**Selecting from crystals with the zinc-blende structure by bulk modulus**

Of 8 crystals with the zinc-blende structure, one was sought with a bulk modulus of 176.5 GPa, within 4.0 GPa. The bulk modulus was calculated candidate by candidate, using PET-OMat-S+D3(BJ) in UPET. Values of volume per atom from earlier calculations, one per candidate:

| candidate | volume per atom (Å³) |
|---|---|
| BP | 11.40 |
| TiC | 12.93 |
| GaN | 11.51 |
| ZnSe | 22.68 |
| GaP | 20.18 |
| InP | 25.57 |
| AlP | 20.26 |
| GaAs | 22.97 |

Earlier results for crystals with the zinc-blende structure showed that those with a larger volume per atom mostly had a lower bulk modulus. This guided the choice of candidates.

First candidate: GaAs. Its bulk modulus came out as 66.3 GPa. Too low, so a crystal with a smaller volume per atom was taken next: GaN (volume per atom 11.51 Å³). It gave 174.6 GPa. The value fell within the tolerance, so the search ended with this crystal.